The question addressed here is at which share of Mg replaced by Cd the lattice parameter a of MgCl2 (CdI2 type) comes to 3.82 Å, allowing a deviation of 0.01 Å. Calculations with vdW-DF-C09, run in SIESTA 5.4.2, are used to answer it. Runs can be carried out at 0, 33.3, 66.7 and 100 % and at no other settings.

The initial run is made at 66.7 % and gives 3.75 Å. Being too low, this first value calls for a second run to find the direction. At 0 % the result is 3.63 Å. The last step went the wrong way, so the next run is made on the other side, at 100 %, and gives 3.81 Å. At 100 % the calculation gives 3.81 Å, close enough to 3.82 Å, and the search ends after three runs.